Here 8 crystals of space group Cmcm that contain oxygen are searched for a Young's modulus of 61 GPa, within 5 GPa, with one candidate at a time calculated by MACE-MPA-0 in MACE. Values of the formation energy for all candidates are available from earlier calculations and appear below.

| candidate | formation energy (eV/atom) |
|---|---|
| Na2SnO3 | -1.74 |
| Y2ZrO5 | -3.65 |
| ZrAl2O5 | -3.24 |
| SrZnSO | -1.85 |
| CaSeO4 | -1.82 |
| Li4SnO4 | -1.97 |
| GdYCuO4 | -2.80 |
| BaCaZr2O6 | -3.35 |

Earlier results for crystals of space group Cmcm that contain oxygen show that those with a higher formation energy mostly have a lower Young's modulus, which guides the choice among these candidates.

The search starts with Y2ZrO5, which gives 122 GPa. Too high a result calls for a higher formation energy, and ZrAl2O5, with -3.24 eV/atom, gives 188 GPa. Here the rule of thumb fails: ZrAl2O5 moved the result away from the target, and the formation energy is clearly not all that counts. The search proceeds. Next, because the value is too high, comes Na2SnO3, whose formation energy of -1.74 eV/atom is higher. Its result is 63 GPa. The crystal thus meets the target within the tolerance, and the search ended.